The target is a Fermi velocity of 2.824 ×10⁵ m/s, within 0.090 ×10⁵ m/s. There are 9 crystals of space group Imm2 to choose from. Each is calculated in turn with PBEsol in Quantum ESPRESSO 7.5. We start from known values of the mean nearest-neighbour distance. Earlier calculations give them for all candidates, as listed below.

| candidate | mean nearest-neighbour distance (Å) |
|---|---|
| RuRe3 | 2.681 |
| FeCoPt | 2.551 |
| NiPtMo | 2.620 |
| TiWSi2 | 2.563 |
| VWN2 | 2.108 |
| NbNiPt | 2.672 |
| CoNiPt | 2.530 |
| VNiPt | 2.573 |
| NiCuRu | 2.518 |

For crystals of space group Imm2, earlier results link the mean nearest-neighbour distance and the Fermi velocity. A larger mean nearest-neighbour distance mostly means a higher Fermi velocity. The choice of candidates follows this rule. For VNiPt, the first candidate, the calculated Fermi velocity is 3.641 ×10⁵ m/s. This is too high, so the next candidate has a smaller mean nearest-neighbour distance: NiCuRu, with 2.518 Å. It gives 2.077 ×10⁵ m/s. A linear estimate from the last two results gives a mean nearest-neighbour distance of about 2.544 Å. The closest remaining candidate is FeCoPt, at 2.551 Å. It gives 2.833 ×10⁵ m/s. This matches the target of 2.824 ×10⁵ m/s. The search stops with this crystal.